This page records a search for the biaxial strain in the (0001) plane that brings the mean nearest-neighbour distance of Si3Ge2Sn2C3 (R3m) to 2.107 Å (tolerance 0.001 Å), using PBE in the unnamed code. I have 0, +0.8, +1.6 and +2.4 % to choose from when setting up runs, and nothing in between.

I began with +1.6 % and got 2.118 Å. The result so far is too high. Since stretching a crystal usually moves its atoms apart, I moved to +0.8 %, which gives 2.112 Å.

By a straight line through the two latest results the target lies at about +0.13 %. At 0 %, the closest available, I get 2.107 Å. This lies within the tolerance, which ends the search after three runs.